The question is which of 8 crystals that contain sulfur has an isotopically pure lattice thermal conductivity at 300 K of 16.7 W/(m K), within 0.4 W/(m K). We calculate the isotopically pure lattice thermal conductivity at 300 K with PET-OMat-S in UPET 0.3.1, one candidate at a time. The table below lists the Debye temperature of each candidate, taken from earlier calculations.

| candidate | elastic Debye temperature (K) |
|---|---|
| MgZn2SeS2 (P3m1) | 306 |
| Al2Se2S (Imm2) | 258 |
| MgHg2S3 (Imm2) | 200 |
| CdHgS2 (P3m1) | 187 |
| LiScS2 (R-3m) | 452 |
| MgCdSeS (P3m1) | 232 |
| Mg2ZnCdS4 (P3m1) | 299 |
| KIrS2 (P-3m1) | 313 |

Among crystals that contain sulfur, a higher Debye temperature has mostly gone together with a higher isotopically pure lattice thermal conductivity at 300 K in earlier results. That trend helps decide which candidate to try next.

For the first candidate, MgCdSeS, the result is 9.9 W/(m K). Since the value is too low, we picked KIrS2, which has a higher Debye temperature of 313 K. The result is 16.6 W/(m K). The target is reached by KIrS2, at 16.6 W/(m K). In total the search took two runs.